**Adjusting the biaxial strain in the (001) plane to reach a target maximum zone-centre phonon frequency without LO shift in LaAs (rock salt)**

Our goal is a maximum zone-centre phonon frequency without LO shift of 147 cm⁻¹ for LaAs (rock salt), within 2 cm⁻¹, and the setting we can change is the biaxial strain in the (001) plane. We find it by running PBE calculations in GPAW 26.7.0. Only the following settings are open to us for calculations: -3.6, -2.4, -1.2 and 0 %. Any answer must come from one of these.

As a starting point we choose 0 %, and the calculation gives 121 cm⁻¹. A value that is too low at an extreme setting narrows the search a good deal: only the settings on one side are left. Following this, we move on to -1.2 %. The calculation gives 134 cm⁻¹.

The last two runs define a straight line, and that line reaches the target near -2.4 %. The closest setting on offer is -2.4 %. It gives 147 cm⁻¹. That result lies within the tolerance, and we can stop here. The search took three runs.

To keep track of the steps, all runs are collected here in the order they were carried out.

```
strain (%)  max. phonon at Γ, no LO shift (cm⁻¹)
0                                            121
-1.2                                         134
-2.4                                         147
```